### Finding a crystal with a chosen effective electron mass among crystals that contain tin

Among 13 crystals that contain tin, one with an effective electron mass of 0.28 mₑ (tolerance 0.01 mₑ) is sought. Each candidate is calculated separately, r2SCAN+D3(BJ) in VASP. The crystal structures had been relaxed with PBEsol before these calculations.

Earlier calculations give the band gap of each candidate:

```
candidate            band gap (eV)
SiGe2SnO8 (Imm2)             2.498
Cs2CdSnCl6 (P4/mmm)          0.407
Sn3PbO8 (Cmmm)               0.721
Cd5SnSe4S2 (P3m1)            1.004
Sn5PbC6 (P3m1)               0.571
SrCaSn2O6 (Amm2)             2.276
SiGeSnCO8 (Imm2)             2.671
SiGe4SnN8 (C2/m)             1.963
SiGeSn2O8 (Cmm2)             2.146
Li4SnO4 (Cmcm)               3.325
Sn2CO6 (C222)                2.255
Cs2SnPbCl6 (P4/mmm)          1.379
Mg2GeSnO6 (R3)               3.899
```

For crystals that contain tin, earlier results link band gap and effective electron mass: where the band gap is larger, the effective electron mass is mostly larger as well. This sets the order of the search.

1. First candidate: SrCaSn2O6, effective electron mass 0.24 mₑ.
2. Too low. SiGeSnCO8, whose band gap is 2.671 eV, is larger in band gap and gives 0.39 mₑ.
3. Linear estimate: target near band gap 2.381 eV. SiGe2SnO8, at 2.498 eV, is closest among those left and gives 0.28 mₑ.

The result is close enough to 0.28 mₑ, and the search ends with this crystal.